Using PBE in VASP 6.6.1, candidates from 12 crystals of space group I4_1/amd are calculated one after the other until one has a volume per atom within 0.50 Å³ of 11.32 Å³.

The mean atomic mass of each candidate is already known and is listed below.

| candidate | mean atomic mass (u) |
|---|---|
| HfSiO4 | 45.10 |
| TiMnCuP | 49.33 |
| In2CdGe2 | 97.46 |
| SrSi2 | 47.93 |
| PrMnCo8Ge2 | 67.71 |
| ScCd2 | 89.93 |
| Mn2GeSn3 | 89.77 |
| MgFe2O4 | 28.57 |
| YInN2 | 57.94 |
| HfSnO4 | 60.20 |
| V2H | 34.30 |
| SrMn9Ge2 | 60.61 |

Earlier results for crystals of space group I4_1/amd show that those with a higher mean atomic mass mostly have a larger volume per atom. This guides the choice among the candidates. For ScCd2, the first candidate, the calculated volume per atom is 22.06 Å³. With the value too high, HfSiO4 comes next for its lower mean atomic mass of 45.10 u, and it gives 10.97 Å³. That matches the target within tolerance, and the search ends with this crystal.